The biaxial strain in the (100) plane required for MnSO4 (Cmcm) to have an effective electron mass of 2.000 mₑ, within a tolerance of 0.003 mₑ, is found through a series of PBE calculations in VASP. Runs can be carried out at -0.75, 0, +0.75 and +1.5 %, and at no other setting.

Starting at +1.5 %, the calculation returns 2.009 mₑ.

The value from the first run, made at the end of the available range, is too high. The search accordingly moves to the settings that remain on one side, beginning with +0.75 %, which gives 2.001 mₑ. This value lies within the tolerance of the target, so the search stops here.